This entry tracks the search for the biaxial strain in the (010) plane that brings the in-plane stress of ScAlN2 (C2/m) to −8.165 GPa, within 0.800 GPa, using MACE-MPA-0+D3(BJ) calculations in MACE 0.3.16. Runs exist for -1.6, -0.8, +0.8 and +1.6 % and for no other settings.

We start at −0.8 %, which gives −4.154 GPa. So far the result is too high. We know that more stretching needs more tensile stress, so the search moves to −1.6 %. That run gives −8.504 GPa. With −8.504 GPa at −1.6 %, the target of −8.165 GPa is met after two runs.